### Candidates from crystals of four elements with a required band gap

This search goes through 12 crystals of four elements to find one with a band gap of 1.6 eV within 0.1 eV. The calculations use PBEsol in the unnamed plane-wave code, one crystal at a time.

For each candidate, the mean nearest-neighbour distance is already known from previous calculations. The values are:

| candidate | mean nearest-neighbour distance (Å) |
|---|---|
| CaGaAsO (P6_3mc) | 2.12 |
| NbSn2BiO6 (Amm2) | 2.03 |
| Fe3CoNi5Pt3 (Pmmm) | 2.51 |
| Ga4Bi2AsP (Cm) | 2.48 |
| MgCdHg3Se5 (Imm2) | 2.62 |
| Sc2AlGaN4 (Cm) | 2.10 |
| ZrSnPb2O6 (Fm-3m) | 2.22 |
| La2ScAlO6 (P4/mmm) | 2.07 |
| Ti3CrMoN5 (I4mm) | 2.06 |
| MgCd5Te3Se3 (P3m1) | 2.68 |
| ZrHf2SnO8 (Pmm2) | 2.05 |
| Ti2GeSnO6 (P4/mmm) | 2.08 |

In earlier results for crystals of four elements, crystals with a larger mean nearest-neighbour distance were mostly found to have a smaller band gap. This is taken into account when selecting the next candidate.

A first calculation, for NbSn2BiO6, yields 2.2 eV. That is above the target, so we choose CaGaAsO, whose mean nearest-neighbour distance of 2.12 Å is larger. It gives 1.6 eV. This crystal therefore meets the requirement, which completes the search.